Suppose we need the band gap of Ta2O5 (Pmm2) to be 1.80 eV, within 0.01 eV. Calculations with PBEsol in CP2K tell us which strain along [010] under uniaxial stress achieves this. Before these calculations, all structures were relaxed with PBE. Calculations are available only at the following settings: -1.6, -0.8, 0, +0.8 and +1.6 %.

At 0 %, the first run gives 1.85 eV.

Since the result is too high and one point says nothing about the trend, we add a run at +0.8 %. It gives 1.82 eV.

The last two runs, joined by a straight line, suggest about +1.33 %. We therefore try +1.6 %, the nearest available setting, which gives 1.79 eV.

The result at +1.6 %, 1.79 eV, is close enough to 1.80 eV, so we stop here after three runs.